## Search for the pressure that gives MgO (rock salt) a target isotopically pure lattice thermal conductivity at 300 K

The question is at which pressure the isotopically pure lattice thermal conductivity at 300 K of MgO (rock salt) reaches 76 W/(m K), within 1 W/(m K). Calculations with PBEsol in VASP 6.6.1 answer it. Runs are possible only at the following settings: 0, 1.5, 3 and 4.5 GPa.

The first run is made at 0 GPa. It gives 64 W/(m K).

Run 1 used the outermost setting. The value was below the target. Settings past this end do not exist. The search therefore continues inward with 3 GPa. This run gives 77 W/(m K).

The target of 76 W/(m K) is met within the tolerance. The search stops here.

Interpolation between the runs places the exact value of 76 W/(m K) at about 2.77 GPa.